Which of 10 crystals of space group P4/mmm has a bulk modulus of 178.4 GPa, to within 7.0 GPa? Candidates are calculated one after another with SevenNet-l3i5 in SevenNet 0.13.0. The table below shows the volume per atom of each candidate, as obtained in earlier calculations.

| candidate | volume per atom (Å³) |
|---|---|
| KLaNb2O6 | 13.63 |
| Cd2SeS | 22.37 |
| RbLaRu2O6 | 12.86 |
| La2In8Co | 25.25 |
| RbKBr2 | 35.08 |
| LiLaTi2O6 | 11.85 |
| Mn2Ni5Pt | 12.03 |
| V2MnFe | 11.85 |
| TaCo2Ru | 13.21 |
| NbNi2Rh | 13.46 |

Previous results for crystals of space group P4/mmm suggest that the bulk modulus is mostly lower when the volume per atom is larger, and the candidates are chosen accordingly.

The search begins with RbKBr2, for which the calculated bulk modulus is 14.8 GPa. With the value too low, Cd2SeS is chosen next for its smaller volume per atom of 22.37 Å³. The calculation returns 67.4 GPa. This lies below the target. With its smaller volume per atom of 11.85 Å³, LiLaTi2O6 is calculated next and gives 178.1 GPa. LiLaTi2O6 meets the target, with 178.1 GPa, after three runs.